We look for the biaxial strain in the (001) plane that brings the minimum direct gap of B3Sb2As (Imm2) to 1.610 eV (tolerance 0.006 eV), calculating with TASK in GPAW 26.7.0. The structures come from an earlier relaxation with PBEsol. The choice is limited to -1.5, -0.75, 0, +0.75 and +1.5 %. Settings in between can't be run.

The search begins at −1.5 %, with a result of 1.739 eV. We started at the end of the range, and the result came out too high. That leaves settings on one side only. Next is −0.75 %, which gives 1.722 eV.

That was the right way, though not far enough. A run further on, at +0.75 %, gives 1.647 eV. The last two runs, joined by a straight line, point to about +1.49 %. So the next run is at +1.5 %, the nearest setting available, and it gives 1.612 eV. That is within the tolerance, so the search stops here.